The biaxial strain in the (100) plane is sought at which SiGe (Pmma) has a volume per atom of 20.5 Å³, to within 0.1 Å³. The volume per atom is calculated with Tersoff using LAMMPS. Runs can be performed at -2.4, -1.2, 0, +1.2 and +2.4 %, and at no other setting.

Starting at 0 %, the calculation returns 21.3 Å³. It is known that stretching a crystal usually gives it more volume. As the value was too high, the search moved to −1.2 %, and the result was 20.9 Å³.

A linear estimate based on the last two runs points to about −2.4 %, and the nearest available setting, −2.4 %, yields 20.5 Å³. This is within the tolerance, and the search was stopped after three runs.